Which of 13 chlorine-doped crystals has a substitution energy of -1.0 eV, within 0.2 eV? I calculated the substitution energy for one candidate at a time, using PBEsol in the unnamed code. Below is the change in volume per atom of each candidate, taken from earlier calculations.

```
candidate   crystal structure                                                               defect  change in volume (%)
Mg2SiO4                 P-3m1                                           Cl-doped, cell of 42 atoms                 3.485
KY2CuS4                  Cmcm                                           Cl-doped, cell of 32 atoms                -0.385
Cu2GeS3                  Imm2                                           Cl-doped, cell of 30 atoms                 1.735
TaAlO4                   C2/m                                           Cl-doped, cell of 36 atoms                 2.762
In3SbTe2                 Immm                                           Cl-doped, cell of 30 atoms                 0.022
K2TaSbO6                Fm-3m                                           Cl-doped, cell of 40 atoms                 5.245
NbAsP                    C2/m                                           Cl-doped, cell of 36 atoms                 0.900
ZnCd5Se2S4                 Cm                                           Cl-doped, cell of 24 atoms                 2.461
SnTe                rock salt                                           Cl-doped, cell of 32 atoms                -0.217
BaSrTi2O6                 R3m                                           Cl-doped, cell of 30 atoms                 3.672
PdTe2               CdI2 type                                           Cl-doped, cell of 54 atoms                -0.309
WC                       Immm  Cl-doped, −1.5% biaxial strain in the (110) plane, cell of 32 atoms                 3.578
InAgSe2                  R-3m                                           Cl-doped, cell of 52 atoms                 0.308
```

The choice of candidates rests on earlier results for chlorine-doped crystals: those with a larger change in volume per atom mostly have a higher substitution energy. For Cl-doped WC, the first candidate, the result is 2.9 eV. The value is too high, so a smaller change in volume per atom is needed. Cl-doped InAgSe2, at 0.308 %, gives -0.9 eV. So this crystal is the one that was wanted, and no further candidates need to be checked.